Which biaxial strain in the (10-10) plane brings MoP (WC type) to the wanted minimum optical phonon frequency

At which biaxial strain in the (10-10) plane does MoP (WC type) reach a minimum optical phonon frequency of 395.15 cm⁻¹, within 3.00 cm⁻¹? I worked this out with PBEsol calculations in the unnamed code. Only 0, +1.5, +3 and +4.5 % are available as settings for these runs.

The run at 0 % came first, with 410.49 cm⁻¹. After the first result came back too high at an end of the range, the search could only go one way. +1.5 % was next in line and returned 393.51 cm⁻¹. With that, the target of 395.15 cm⁻¹ is met within the tolerance, and the search is done.